**Screening of crystals that contain germanium for a target density**

The question addressed is which of 13 crystals that contain germanium has a density of 6.28 g/cm³, within 0.10 g/cm³. The density is calculated one candidate at a time with PBE in the unnamed plane-wave code. Known values of the mean atomic mass are available for every candidate, as listed here.

| candidate | mean atomic mass (u) |
|---|---|
| Ge2Sb2Te5 (P-3m1) | 114.09 |
| LaTa2GeN3 (P1) | 87.92 |
| Ge2Bi2S (Cmc2_1) | 119.06 |
| CaGe2N3 (I4/mmm) | 37.89 |
| GeSn2N2 (C2/m) | 67.61 |
| Ge3P4 (I-43d) | 48.83 |
| Ge3Te2S (R-3m) | 84.19 |
| Ba3Ge (Cu3Au type) | 121.16 |
| TiMo2Ge6 (Fmmm) | 75.06 |
| SiGe2 (Imma) | 57.78 |
| GeI (P4/mmm) | 99.77 |
| Si2Ge3 (P4_2/mnm) | 54.81 |
| MgGe2N3 (P3m1) | 35.26 |

For crystals that contain germanium, it is known from earlier results that a higher mean atomic mass mostly goes with a higher density. Candidates are chosen with this in mind.

1. A first calculation was made for SiGe2, giving 4.25 g/cm³.
2. The value is too low. The search moves to a higher mean atomic mass. For GeI, with 99.77 u, the result is 6.15 g/cm³.
3. To bring the result up, a candidate with a higher mean atomic mass is needed. The next calculation is for Ge2Sb2Te5, with a mean atomic mass of 114.09 u, and gives 6.06 g/cm³.
4. The result for Ge2Sb2Te5 moved away from the target, against the rule of thumb, so the mean atomic mass is evidently not all that counts. The search was continued. Since the result was too low, Ge2Bi2S was chosen next for its higher mean atomic mass of 119.06 u. A value of 6.25 g/cm³ was obtained.

The result matches the target, 6.28 g/cm³, and this crystal is accepted. The search is completed after four runs.